**GeO2 (rutile): adjusting biaxial strain in the (001) plane to reach a chosen band gap**

At which biaxial strain in the (001) plane does the band gap of GeO2 (rutile) come to 2.040 eV, within 0.020 eV? We answer this with PBEsol runs in VASP 6.6.1. Before these calculations, another method, LDA, relaxes the crystal structures. The only settings we can calculate are -0.8, 0, +0.8 and +1.6 %.

The run at 0 % gives 2.006 eV. Too low so far, and the direction is unclear from a single run. We add a run at +1.6 %: 1.844 eV.

The last change takes us further off. A run at -0.8 %, on the other side, yields 2.100 eV. The search ends here without a setting that fits. Results for -0.8 % and 0 % lie on either side of 2.040 eV, and neither is close enough. Of the two, 0 % is closest, giving 2.006 eV. Interpolating linearly between them gives about -0.29 %.